Wanted is the pressure at which the band gap of Al2Ga2Se3S (P3m1) comes to 1.977 eV, give or take 0.030 eV. The answer comes from calculations with GLLB-SC in GPAW 26.7.0. The crystal structures used here were relaxed beforehand with r2SCAN+D3(BJ). The available settings are limited to 0, 1, 2, 3 and 4 GPa.

The search starts at 4 GPa. The result is 1.405 eV.

At the extreme setting of the first run, the value is too low. This leaves settings on one side only. The search moves to 2 GPa. It gives 1.618 eV.

That moved toward the target but stopped short. A run further on, at 1 GPa, gives 1.765 eV.

A linear estimate from the last two runs puts the target at about -0.4 GPa. The closest setting on offer is 0 GPa. It gives 1.973 eV.

This is within the tolerance. The search ends.